You want to know what strain along [001] under uniaxial stress brings the mean nearest-neighbour distance of ZnCd3S4 (Cm) to 2.4464 Å, give or take 0.0007 Å. I find out with Stillinger-Weber in LAMMPS. Keep in mind that the setup allows 0, +1, +2 and +3 % and nothing else.

At 0 %, the first run comes out at 2.4378 Å. The value so far is too low. Since stretching a crystal usually moves its atoms apart, I move to +2 %, which gives 2.4450 Å. The last step goes the right way but not far enough, so I move on to +3 %. It gives 2.4485 Å. Although 2.4464 Å falls between the results for the neighbouring settings +2 % and +3 %, neither of them comes within the tolerance, so the search ends without a match. Of the two, +2 % comes closest with 2.4450 Å, and interpolating linearly between them puts the target near +2.4 %.

You can find every run from above in this table, kept in the order in which I made them.

```
strain (%)	mean nearest-neighbour distance (Å)
0	2.4378
2	2.4450
3	2.4485
```